Question: which of 9 crystals of three elements reaches an elastic constant C44 of 29 GPa, within 3 GPa? I compute candidates one by one using SevenNet-0 in SevenNet.

The table below lists the mean nearest-neighbour distance of every candidate, taken from earlier calculations.

| candidate | structure | mean nearest-neighbour distance (Å) |
|---|---|---|
| CrPtAs | P-62m | 2.591 |
| Ti3Nb3Bi2 | R32 | 2.749 |
| Nb3Co12Mo | P4/mmm | 2.551 |
| FeCo2Ni | P4mm | 2.449 |
| YAlO3 | R-3 | 1.988 |
| AlCoAu | P3m1 | 2.563 |
| VCr2Sn | Heusler | 2.636 |
| HfCdN2 | P3m1 | 2.183 |
| Li6In5Sn | P3m1 | 2.980 |

Earlier results for crystals of three elements show that those with a larger mean nearest-neighbour distance mostly have a lower elastic constant C44. I use this to guide the choice.

The first candidate is Nb3Co12Mo, and its elastic constant C44 comes out as 76 GPa. The result is above the target. Next is Ti3Nb3Bi2, whose mean nearest-neighbour distance is larger at 2.749 Å. It gives 32 GPa. It matches the target of 29 GPa, and I stop after two runs.